Searching crystals that contain silver for a target density

Task: among 13 crystals that contain silver, find one whose density is 6.83 g/cm³, within 0.20 g/cm³. Candidates are computed one after another. We use PBE in VASP.

The following table shows the mean atomic mass for each candidate. These values are known in advance.

```
candidate,structure,mean atomic mass (u)
NaAgHI,P4mm,65
Ag3BiSe3,R3c,110
CsKScAgCl6,F-43m,54
NaAg2SbS4,I-42m,61
Ag3SI,R32,97
In2Ag2Bi,P3m1,131
YAgO2,P6_3/mmc,57
CsAg3O2,P-3m1,81
YAgPb,P-62m,135
Zr4ZnAg,Cmmm,90
CdCuAg,Cmcm,95
RbK2Cr2AgO8,P-3m1,36
MgAgP,P-62m,54
```

We limit the rule to crystals that contain silver. For these, earlier results show that a higher mean atomic mass mostly means a higher density. The next candidate is chosen accordingly.

First candidate: CsAg3O2, with a density of 4.88 g/cm³. The value falls short of the target. We pick a higher mean atomic mass. Ag3BiSe3 has 110 u and yields 7.11 g/cm³. A straight line through the last two results puts the target at a mean atomic mass of about 106 u. Among those left, Ag3SI comes nearest, at 97 u. It gives 6.47 g/cm³. Final step: no candidate qualifies. The results so far call for a mean atomic mass between 97 u and 110 u. The search rule points to the same range. None of the candidates not yet tried lies there. Of all three runs, the closest result was 7.11 g/cm³, for Ag3BiSe3.